Searching over the pressure for a wanted lattice parameter c in Sc2Ge2Te3S2 (Cm)

The aim is to find the pressure at which Sc2Ge2Te3S2 (Cm) has a lattice parameter c of 8.81 Å, to within 0.01 Å. The runs use WC in SIESTA 5.4.2. The choice is limited to 0, 1.5, 3 and 6 GPa. Settings in between can't be run.

The first run, at 0 GPa, gives 8.93 Å. We are too high at the moment. Since pressure usually shortens the lattice parameters, 3 GPa is the sensible next step. It comes out at 8.77 Å.

The results at 0 GPa and 3 GPa lie on either side of the target. A run at 1.5 GPa, between the two, gives 8.84 Å. The search ends without a match. The target of 8.81 Å falls between the results for 1.5 GPa and 3 GPa, two neighbouring settings, and neither result is close enough. 1.5 GPa comes nearest with 8.84 Å. Interpolating linearly puts the target at about 2.1 GPa.